**Selecting from crystals of space group R-3m that contain nitrogen by target elastic constant C44**

Calculations with PET-OMAD-S in UPET 0.3.1 are run on one candidate at a time to find which of 10 crystals of space group R-3m that contain nitrogen has an elastic constant C44 of 195.96 GPa, within 4.00 GPa.

For each candidate, the volume per atom from earlier calculations is as follows.

| candidate | volume per atom (Å³) |
|---|---|
| ZrTi4N5 | 9.8 |
| Sc2AlInN4 | 10.8 |
| HfTi4N5 | 9.7 |
| Nb3Ru2N5 | 10.1 |
| Y2ScInN4 | 13.0 |
| Y2ScGaN4 | 12.2 |
| ZrTaV2N4 | 9.8 |
| YSc6N7 | 11.6 |
| Y2ScAlN4 | 12.0 |
| Sc4AlN5 | 10.6 |

Earlier results suggest that, within crystals of space group R-3m that contain nitrogen, the elastic constant C44 is mostly lower where the volume per atom is larger. This informs the next choice. Candidate one is Sc2AlInN4: 96.58 GPa. That is too low. The next candidate has a smaller volume per atom: HfTi4N5 (9.7 Å³), which gives 197.23 GPa. The result for HfTi4N5, 197.23 GPa, meets the target of 195.96 GPa.